Density of AlInAs2 (P-4m2) as a function of biaxial strain in the (001) plane

The density of AlInAs2 (P-4m2) was to be brought to 4.76 g/cm³, within 0.01 g/cm³, by choice of the biaxial strain in the (001) plane. The runs used PET-MAD-S 1.6+D3(BJ) in UPET 0.3.1. Runs were possible only at the following settings: 0, +0.75, +1.5 and +2.25 %.

The run at 0 % came first and gave 4.82 g/cm³.

The value so far was too high. Since stretching a crystal usually lowers its density, the next run used +0.75 %, which gave 4.79 g/cm³.

A straight line through the last two runs reached the target at about +1.50 %. The nearest setting available, +1.5 %, gave 4.76 g/cm³.

This was close enough to 4.76 g/cm³, and the search was closed after three runs.